For TiS (NiAs type), the biaxial strain in the (10-10) plane giving a density of 4.77 g/cm³, within 0.01 g/cm³, is located through PBEsol calculations in the unnamed code. Only the following settings are available for runs: -2.4, -1.6, -0.8 and 0 %.

Run 1 is at 0 %: 4.65 g/cm³. The current value is too low, and stretching a crystal usually lowers its density. The search therefore moves to −1.6 %. The result there is 4.73 g/cm³.

A straight line through the last two runs reaches the target near −2.40 %. The nearest available setting, −2.4 %, gives 4.77 g/cm³. This is close enough to 4.77 g/cm³. The search is complete.